### The refractive index of crystals of space group P3_121 and a search for a chosen value

My aim was to find a crystal among 9 crystals of space group P3_121 with a refractive index of 1.78, allowing a deviation of 0.02. Each candidate was calculated separately with PBEsol in Quantum ESPRESSO 7.5.

For each candidate, the minimum direct gap is known from earlier calculations, as shown in the following table.

```
candidate  minimum direct gap (eV)
B2O3                         6.654
S                            2.192
ZnF2                         3.764
CO2                          6.323
CdF2                         2.101
Ga2O3                        1.687
BeF2                         8.494
MgF2                         6.587
GeO2                         3.428
```

My choice was guided by a trend in earlier results for crystals of space group P3_121: those with a larger minimum direct gap mostly have a lower refractive index. I began the search with Ga2O3 and obtained 1.90. To bring the result down, I went to CdF2, which has a larger minimum direct gap (2.101 eV). Its result was 1.78. That meets the target of 1.78 within the tolerance, so this is the crystal I wanted, found after two runs.